The question: which of 11 crystals of space group P-62m has a maximum zone-centre phonon frequency without LO shift of 693.2 cm⁻¹, within 20.0 cm⁻¹? We calculate the maximum zone-centre phonon frequency without LO shift with PET-OMAD-S in UPET 0.3.1, one candidate at a time. The table lists the mean nearest-neighbour distance of each candidate, as known from earlier calculations.

```
candidate   mean nearest-neighbour distance (Å)
Rh5Mo                                     2.661
Re3S3N2                                   2.235
Ta2WN3                                    2.055
Mg4PBr5                                   2.568
SrP                                       2.666
Ti5Nb                                     2.861
CaLiAs                                    2.806
Pt5Mo                                     2.728
In3CuTe2S3                                2.415
TaNb3V2N6                                 2.143
Ti3P2S3                                   2.416
```

We can use a trend from earlier results. For crystals of space group P-62m, the maximum zone-centre phonon frequency without LO shift is mostly lower where the mean nearest-neighbour distance is larger. First up is In3CuTe2S3, with a maximum zone-centre phonon frequency without LO shift of 368.6 cm⁻¹. The value is too low. Going to a smaller mean nearest-neighbour distance, the next candidate is TaNb3V2N6 at 2.143 Å, giving 651.1 cm⁻¹. The last two results, joined by a straight line, suggest a mean nearest-neighbour distance of about 2.102 Å. Nearest among the rest is Ta2WN3 with 2.055 Å, and it comes out at 702.2 cm⁻¹. So this is the crystal we wanted, and the search ends here.